Controlling the volume per atom of ZrHfSi2O8 (Amm2) with the pressure

Our aim is a volume per atom of 10.532 Å³ for ZrHfSi2O8 (Amm2), within 0.050 Å³, by choosing the pressure. We find the right setting through PBE+D3(BJ) calculations done with VASP. Calculations can be run only at the settings 0, 1.5, 3 and 6 GPa.

Our starting point is 0 GPa. There the result is 11.106 Å³.

We know that pressure lowers the volume per atom. With the current value too high, this points to 1.5 GPa as the next setting, and the run there gives 10.765 Å³.

A linear estimate from the last two runs points to about 2.5 GPa. The nearest setting we can use is 3 GPa, and it gives 10.506 Å³.

This value is close enough to the target, so the search is finished.